### Finding the pressure that gives Ba3MgNb2O9 (P-3m1) a desired volume per atom

This section seeks the pressure at which Ba3MgNb2O9 (P-3m1) attains a volume per atom of 13.322 Å³, to within 0.050 Å³, using PET-OMat-S as implemented in UPET 0.3.1. Calculations are available only at 0, 2.5, 5, 7.5 and 10 GPa, so the answer can be given only in terms of these settings.

The first run, at 0 GPa, gives 14.268 Å³. The present value is too high. Given that pressure lowers the volume per atom, the appropriate step is towards 2.5 GPa, and the run at that setting returned 14.000 Å³. The last step went in the right direction but not far enough, so the next run is made further on, at 7.5 GPa, giving 13.534 Å³. Drawing a straight line through the two most recent runs places the target at roughly 9.8 GPa, so the next run is made at the nearest available setting, 10 GPa, and gives 13.331 Å³. With this value inside the tolerance, the search is complete, having taken four runs in total.